We have 12 films that contain zirconium and want one with an ionisation energy of 8.689 eV, give or take 0.100 eV. Each candidate gets its own HSE06@PBE calculation in GPAW. We take the structures as relaxed with r2SCAN and do not relax them again.

The table below shows the band gap of every candidate, taken from earlier calculations.

<table>
<tr><th>candidate</th><th>crystal structure</th><th>film</th><th>band gap (eV)</th></tr>
<tr><td>ZrHfS4(100)</td><td>I-4m2</td><td>10.1 Å</td><td>2.00</td></tr>
<tr><td>ZrSe2(100)</td><td>Pca2_1</td><td>13.3 Å</td><td>1.74</td></tr>
<tr><td>Cs2ZrI6(111)</td><td>Fm-3m</td><td>13.3 Å</td><td>3.15</td></tr>
<tr><td>ZrSO(100)</td><td>P4/nmm</td><td>9.0 Å</td><td>2.68</td></tr>
<tr><td>BaZrS3(100)</td><td>Pnma</td><td>10.6 Å</td><td>2.13</td></tr>
<tr><td>ZrGeO4(001)</td><td>I4_1/a</td><td>5.3 Å</td><td>5.58</td></tr>
<tr><td>ZrBN2Cl(100)</td><td>I-4m2</td><td>7.8 Å</td><td>3.90</td></tr>
<tr><td>ZrO2(010)</td><td>P2_1/c</td><td>5.2 Å</td><td>3.67</td></tr>
<tr><td>ZrSiO4(110)</td><td>I4_1/amd</td><td>9.4 Å</td><td>6.32</td></tr>
<tr><td>ZrSeS(110)</td><td>Imma</td><td>5.3 Å</td><td>2.18</td></tr>
<tr><td>ZrSeO(100)</td><td>P4/nmm</td><td>3.6 Å</td><td>2.40</td></tr>
<tr><td>ZrSiGe2O8(010)</td><td>Cmmm</td><td>9.6 Å</td><td>3.84</td></tr>
</table>

In earlier results for films that contain zirconium, candidates whose band gap is larger mostly have an ionisation energy that is higher. This guides which one the search tries.

First up is BaZrS3(100), yielding 6.354 eV. To raise the value, we try ZrBN2Cl(100), with a band gap of 3.90 eV, which is larger. It returns 7.209 eV. Too low. We turn to ZrGeO4(001), whose band gap is larger at 5.58 eV, and obtain 8.674 eV. With that, the search finds its crystal and ends.